Finding the biaxial strain in the (0001) plane at which ZrTi3MoN5 (R3m) reaches a wanted density

This search targets a density of 6.857 g/cm³ (within 0.009 g/cm³) for ZrTi3MoN5 (R3m), varying the biaxial strain in the (0001) plane. All runs use PBEsol in VASP. Runs can be performed at -2.4, -1.6, -0.8 and 0 %, but not at any intermediate setting.

A first run at 0 % gives 6.727 g/cm³. The result so far is too low. Since stretching a crystal usually lowers its density, we move to -0.8 %, which gives 6.789 g/cm³. Drawing a straight line through the latest two points puts the target near -1.68 %. At -1.6 %, the closest setting, the result is 6.851 g/cm³. This is within the tolerance, so the search ends here after three runs.